This entry searches 8 crystals of space group I-42d that contain sulfur for a lattice parameter c of 8.9413 Å. A deviation of 0.0700 Å is accepted. Each candidate is calculated in turn with LDA in VASP. For each candidate, the mean atomic mass is known in advance:

```
candidate	mean atomic mass (u)
Ga2SiS	49.90
B2CS	16.42
CuBS2	34.62
AgGaS2	60.43
SnS2	60.94
SiS2	30.74
AuBS2	67.97
GeS2	45.58
```

Among crystals of space group I-42d that contain sulfur, a higher mean atomic mass mostly goes with a larger lattice parameter c. This rule comes from earlier results. It is used to pick the next candidate. First, B2CS is calculated. It gives 8.1305 Å. A result that is too low calls for a higher mean atomic mass. The candidate SiS2 has 30.74 u. It yields 8.6506 Å. The last two results, joined by a straight line, suggest a mean atomic mass of about 38.74 u. Among those left, CuBS2 (34.62 u) is closest, and it gives 8.9786 Å. The candidate CuBS2 meets the target with 8.9786 Å. The search took three runs.